**On the biaxial strain in the (110) plane required for a prescribed mean nearest-neighbour distance of Si (diamond)**

This section determines the biaxial strain in the (110) plane at which the mean nearest-neighbour distance of Si (diamond) equals 2.3866 Å to within 0.0020 Å, using PBE calculations in SIESTA. Within the present scheme, calculations are possible exclusively at -1.5, -0.75, 0, +0.75 and +1.5 %.

The first run, at 0 %, gives 2.3814 Å. The current value is too low. It is known that stretching a crystal usually moves its atoms apart. The search therefore moves to +1.5 %, which yields 2.3909 Å.

Linear estimation from the last two results places the target near +0.82 %. The closest setting available is +0.75 %, where the value is 2.3861 Å. The target, 2.3866 Å, is thus reached within the tolerance after three runs.

The following table collects all runs described above, in chronological order.

```
strain (%)  mean nearest-neighbour distance (Å)
0                                        2.3814
1.5                                      2.3909
0.75                                     2.3861
```